Mean nearest-neighbour distance of Mg3ZnTe4 (Cmmm) as a function of strain along [001] under uniaxial stress

Calculations with PBEsol in VASP are used to determine the strain along [001] under uniaxial stress at which Mg3ZnTe4 (Cmmm) has a mean nearest-neighbour distance of 2.808 Å, within 0.001 Å. Runs can be carried out at -1.5, 0, +1.5 and +3 %, and at no other settings.

For the first run, at 0 %, the value obtained is 2.822 Å. This is above the target, and a single run does not show in which direction to move, so a second run is made at +1.5 %. It gives 2.815 Å. Drawing a straight line through the two most recent results puts the target near +3.0 %. The closest setting that can be used, +3 %, yields 2.808 Å. This lies within the tolerance, and the search ends.